## Dependence of the lattice parameter a of Al2Ga2Sb3P (Amm2) on pressure

Target: lattice parameter a of Al2Ga2Sb3P (Amm2) equal to 4.2096 Å ± 0.0020 Å, varying the pressure. Method: PBEsol, run in VASP. Calculations are available only at the following settings: 0, 0.5, 1 and 1.5 GPa.

A first calculation at 0 GPa returns 4.2220 Å. It is known that pressure usually shortens the lattice parameters. With the present value too high, the next run uses 1 GPa and gives 4.1987 Å.

A straight line through the last two runs reaches the target at about 0.53 GPa. The nearest available setting is 0.5 GPa, which gives 4.2102 Å. The deviation from 4.2096 Å is within the tolerance. The search is complete after three runs.